Target: band gap of AlN (rock salt) equal to 1.56 eV (tolerance 0.10 eV). Varied: share of Al replaced by In. Method: PBEsol+D3, GPAW 26.7.0. Structure relaxation was carried out with PBEsol prior to the calculations reported here. Runs exist for 0, 25, 50, 75 and 100 % only. Other settings are not covered.

The search starts at 25 %, which gives 1.92 eV.

The result is too high. A second point at 0 % is needed to establish the direction. It gives 4.47 eV.

Since the last step went the wrong way, 50 % is tried on the other side. Result: 1.24 eV.

Result: no setting within the tolerance. Neighbouring settings 25 % and 50 % give values on either side of 1.56 eV. The nearer one is 50 %, at 1.24 eV. Interpolating linearly, 1.56 eV would be reached at about 38 %.